The lattice parameter c of NbAs (I4_1md) is to reach 11.4712 Å, within 0.0200 Å, by choice of the share of Nb replaced by Mo. Runs use PBEsol in GPAW 26.7.0. Calculations can be run at 0, 5.56, 10 and 25 % only.

At 0 % the result is 11.5767 Å.
Because the first run, at the end of the range, already came out too high, the search moves to the remaining side and continues with 5.56 %: 11.5729 Å.
The change was in the right direction but insufficient, so 10 % is next: 11.5304 Å.
Not far enough yet. A run further on, at 25 %, yields 11.4287 Å.
The search ends without a match. The results for 10 % and 25 %, which are neighbours, bracket 11.4712 Å, yet both fall outside the tolerance. The closest is 25 % at 11.4287 Å, and linear interpolation puts the target near 18.7 %.